## Which of the crystals that contain carbon has the wanted effective electron mass?

We looked for a crystal among 13 crystals that contain carbon whose effective electron mass is 0.602 mₑ, with a tolerance of 0.040 mₑ. Each candidate was calculated in turn with PBE in CP2K. For the crystal structures we relied on a previous relaxation done with r2SCAN. We start from the band gaps of the candidates, which were calculated before:

```
candidate   structure  band gap (eV)
Si22SnC            P1           0.52
CaCd3C4O12        P-1           3.12
CaCO3            R-3c           5.12
CaCdC2O6       P2_1/c           3.86
HfSiC2         P6_3mc           1.15
CaAl2C2         P-3m1           0.81
ZrSi5C6          P3m1           0.98
Si5SnC6            Pm           0.92
Cs2PtC2         P-3m1           1.18
ZrSiC2         P6_3mc           0.74
CaCO3            Pnma           4.79
HfSi5C6          P3m1           1.13
Si2CO6           C222           6.75
```

Among crystals that contain carbon, earlier results show that a larger effective electron mass is mostly found where the band gap is larger. This guided our choice.

For HfSiC2, our first candidate, we get an effective electron mass of 0.319 mₑ. That falls short of the target. Moving to a larger band gap, we tried CaCd3C4O12 at 3.12 eV, which gives 0.727 mₑ. The value is above the target, so we picked Cs2PtC2, which has a smaller band gap (1.18 eV). Its result is 0.324 mₑ. We made three runs in total and did not find the crystal we were after. From what we have seen so far, and following the rule that guided the search, its band gap should be somewhere between 1.18 eV and 3.12 eV. Unfortunately, no candidate we have not tried yet lies between those two values. The best we managed was 0.727 mₑ, for CaCd3C4O12.